Here the question is which of 10 crystals of space group I-42m reaches a minimum direct gap of 2.38 eV, within 0.06 eV. We answer it by calculating one candidate after another with PBEsol in VASP. The table below collects the mean nearest-neighbour distance of every candidate, taken from earlier calculations.

```
candidate   mean nearest-neighbour distance (Å)
Cu2HgI4                                    2.61
SrCaSn2O6                                  2.15
Zn2InAgTe4                                 2.68
Zn2InAgS4                                  2.37
KYSn2O6                                    2.15
ScGaAg2S4                                  2.36
Zn2InAgSe4                                 2.49
Al4CN2O                                    1.91
Zn2GaAgSe4                                 2.45
ScAl2InO6                                  1.93
```

Earlier results indicate that, within crystals of space group I-42m, the minimum direct gap is mostly smaller where the mean nearest-neighbour distance is larger. This trend guides the selection.

We begin with SrCaSn2O6 and obtain 2.04 eV. Since the value is too low, the search moves to ScAl2InO6, whose mean nearest-neighbour distance is smaller at 1.93 Å. Its result is 1.70 eV. The calculation for ScAl2InO6 departs from the target instead of approaching it. Other factors besides the mean nearest-neighbour distance clearly play a part, and the search proceeds. To raise the result, the next candidate is Al4CN2O, whose mean nearest-neighbour distance of 1.91 Å is smaller. It gives 2.40 eV. This matches the target of 2.38 eV, and the search stops after three runs.